Finding the pressure at which KH (rock salt) attains a chosen Young's modulus

At what pressure does KH (rock salt) reach a Young's modulus of 39.1 GPa, within 0.6 GPa? I addressed this with a series of PBEsol calculations in Quantum ESPRESSO. Calculations can be carried out only at the following settings: 0, 1.5, 3 and 6 GPa.

I started the search at 0 GPa, which gave 27.4 GPa. My first run, at an end of the range of settings, fell short of the target. With every remaining setting on one side of it, I continued with 3 GPa and obtained 35.2 GPa. I continued in the same direction to 6 GPa, as the last step had not gone far enough. This yielded 38.9 GPa. This is close enough to 39.1 GPa to fall within the tolerance, so no further runs were needed.